Question: at what biaxial strain in the (001) plane does the volume per atom of Zn2Fe3Ni5 (P4/mmm) reach 11.422 Å³, within 0.010 Å³? I answered this with PET-OMat-S calculations in UPET. The setting can only take the values -1.5, -0.75, 0, +0.75 and +1.5 %.

Starting at 0 % gives 11.555 Å³.
Current result: too high. Stretching a crystal usually gives it more volume, so the correction points one way, and −1.5 % is the next run. It gives 11.415 Å³.
The target was 11.422 Å³, and this result is within the tolerance, which ends the search.
The exact value 11.422 Å³ lies at about −1.425 %, by interpolation between runs.